### Search over pressure for a chosen minimum direct gap of Ga2InAsP2 (P3m1)

Which pressure gives Ga2InAsP2 (P3m1) a minimum direct gap of 0.86 eV, within 0.02 eV? Each run is an MS2 calculation in GPAW. Runs are limited to 0, 2, 4 and 6 GPa.

The first run, at 0 GPa, gives 0.61 eV. The first run used a setting at one end of the available range, and its value came out too low. Only settings on one side remain, so the next run uses 2 GPa. It gives 0.74 eV. Drawing a straight line through the last two results gives about 3.8 GPa. 4 GPa is the nearest setting and yields 0.85 eV. That is near enough to 0.86 eV, so the search ends after three runs.